**Finding the share of As replaced by Sb that gives Al4As3P (I-42m) a chosen density**

At which share of As replaced by Sb does the density of Al4As3P (I-42m) reach 3.86 g/cm³, within 0.03 g/cm³? Calculations with MACE-MPA-0 in MACE answer this. Calculations are available only at the following settings: 0, 33.3, 66.7 and 100 %.

Our starting point is 66.7 %, which gives 3.74 g/cm³.

This is too low, and a single run does not show which way to go. So a second run is made at 100 %. It gives 3.86 g/cm³. That is close enough to 3.86 g/cm³, and the search stops after two runs.